# Search for a target ionisation energy among films that contain selenium

This entry documents a search among 8 films that contain selenium for an ionisation energy of 6.18 eV (tolerance 0.05 eV), evaluating candidates individually with HISS+SOC in the unnamed code. Structural relaxation was carried out separately, with HSE06, before the properties were computed.

The table below lists, for each candidate, the band gap obtained in earlier calculations.

```json
[
  {"candidate": "Mg2ZnSe2S(100)", "crystal structure": "Cmc2_1", "film": "6.2 Å", "band gap (eV)": 3.913},
  {"candidate": "ScInSe2(11-20)", "crystal structure": "R3m", "film": "9.6 Å", "band gap (eV)": 1.514},
  {"candidate": "Bi2SeO6(110)", "crystal structure": "Ccce", "film": "5.3 Å", "band gap (eV)": 4.590},
  {"candidate": "GaCdSbSe(11-20)", "crystal structure": "R3m", "film": "15.1 Å", "band gap (eV)": 1.623},
  {"candidate": "Ag2SnTe2Se(010)", "crystal structure": "Cmc2_1", "film": "6.7 Å", "band gap (eV)": 1.749},
  {"candidate": "Ag2SnSeS2(100)", "crystal structure": "Cmc2_1", "film": "18.3 Å", "band gap (eV)": 1.964},
  {"candidate": "SrAgBiSe3(010)", "crystal structure": "P2_1/m", "film": "6.3 Å", "band gap (eV)": 1.253},
  {"candidate": "Zn4CdTeSe4(11-20)", "crystal structure": "R3m", "film": "6.1 Å", "band gap (eV)": 2.843}
]
```

In earlier results for films that contain selenium, the ionisation energy was mostly higher when the band gap was larger. This tendency is used to select among the candidates.

Calculated first, SrAgBiSe3(010) has an ionisation energy of 5.36 eV.

Since the result is below target, Ag2SnSeS2(100) is chosen for its larger band gap of 1.964 eV. It gives 6.21 eV.

As the result falls within the tolerance, this crystal is the one the search was for.